Goal: a density of 7.265 g/cm³ for HfTi3Si2Ge2 (Pm), within 0.010 g/cm³, by choosing the pressure. Method: LDA, run in SIESTA 5.4.2. Runs are available only at 0, 1.5, 3, 4.5 and 6 GPa.

We begin at 0 GPa. The result is 7.074 g/cm³. At this point the value is too low. A known fact helps here: pressure raises the density. It points the search toward 3 GPa. The value for 3 GPa is 7.207 g/cm³.

The last two runs define a straight line. That line hits the target at roughly 4.3 GPa. The run at 4.5 GPa, the nearest setting, gives 7.271 g/cm³. The target was 7.265 g/cm³. This result lies within the tolerance, so we stop after three runs.